Runs at different values of the pressure were performed with TM in VASP in order to bring the density of Ba2SrO3 (Cmcm) to 6.03 g/cm³, within 0.02 g/cm³. Runs are possible at 0, 1.5, 3, 4.5 and 6 GPa only, and no other settings were considered.

The first calculation, at 0 GPa, gives 5.91 g/cm³. It is known that pressure raises the density. With the value so far too low, 1.5 GPa was therefore calculated next, giving 6.03 g/cm³. Since the deviation from 6.03 g/cm³ is within the tolerance, this setting was accepted and the search was terminated after two runs.